Among 10 crystals that contain oxygen, we want one whose elastic constant C11 is 329.3 GPa, within 7.0 GPa. The elastic constant C11 is calculated for each candidate in turn, with PBE in the unnamed code. For each candidate, the formation energy from earlier calculations is listed below.

| candidate | structure | formation energy (eV/atom) |
|---|---|---|
| Ba2GaSbO6 | P4/mmm | -2.10 |
| ZnCdO2 | P-6m2 | -1.07 |
| LaSc2GaO6 | R3 | -3.03 |
| SrRuO3 | cubic perovskite | -1.75 |
| In2MoO6 | P4_2/mnm | -1.65 |
| Al3BiO6 | R3 | -2.39 |
| La2YAl3O9 | P4/mmm | -3.23 |
| SnPbO3 | cubic perovskite | -1.32 |
| ScAl2GaO6 | R3 | -2.77 |
| GaInCu2O4 | P-6m2 | -1.16 |

Earlier work on crystals that contain oxygen gives a useful rule of thumb: higher formation energy, mostly lower elastic constant C11. That is what steers the next pick.

Our first run is on Ba2GaSbO6, which gives 248.8 GPa. Below target, so on to LaSc2GaO6, where the formation energy is lower (-3.03 eV/atom). It gives 270.8 GPa. Too low. Next is La2YAl3O9, whose formation energy is lower at -3.23 eV/atom, and it gives 335.1 GPa. The search is done, since this crystal is the match. Total: three runs.